Adjusting biaxial strain in the (0001) plane to reach a target band gap for KYS2 (R-3m)

The task is to find the biaxial strain in the (0001) plane at which KYS2 (R-3m) has a band gap of 2.169 eV, to within 0.010 eV. I use PBE in FLEUR for the runs. Before these calculations, I relaxed the crystal structures with PBEsol. Calculations can be run at -1.5, -0.75, 0, +0.75 and +1.5 %, but not at values in between or beyond these.

I start at -0.75 %, which gives 2.224 eV. That is too high, and one run does not tell me which way to go, so I make a second run at -1.5 %. It gives 2.164 eV.

That is within the tolerance, so the search stops here. If I interpolate between the runs, exactly 2.169 eV corresponds to roughly -1.438 %.